**Searching crystals that contain zirconium for a target density of states near the Fermi level**

Which of these 8 crystals that contain zirconium comes to a density of states near the Fermi level of 0.317 states/eV per atom, within 0.010 states/eV per atom? Each is calculated in turn with PBEsol using Elk. The candidates and their known mean atomic masses are as follows.

| candidate | mean atomic mass (u) |
|---|---|
| Zr4C3N (Pm-3m) | 51.87 |
| ZrAgGe (I4/mmm) | 90.57 |
| ZrIn3 (Cu3Au type) | 108.92 |
| ZrSiC2 (P4/mmm) | 35.83 |
| ZrWN (P3m1) | 96.36 |
| ZrGa3Ir4 (Im-3m) | 133.66 |
| ZrMoN (P3m1) | 67.06 |
| Zr4Al2CN (P-3m1) | 55.61 |

Within crystals that contain zirconium, earlier results link a higher mean atomic mass to a higher density of states near the Fermi level in most cases. This points the search to the next candidate.

First comes Zr4C3N, whose density of states near the Fermi level is 0.198 states/eV per atom.

This is too low, so a crystal with a higher mean atomic mass is next: ZrMoN, with 67.06 u. It gives 0.314 states/eV per atom.

Its value matches the target of 0.317 states/eV per atom within the tolerance, so this is the crystal the search looked for.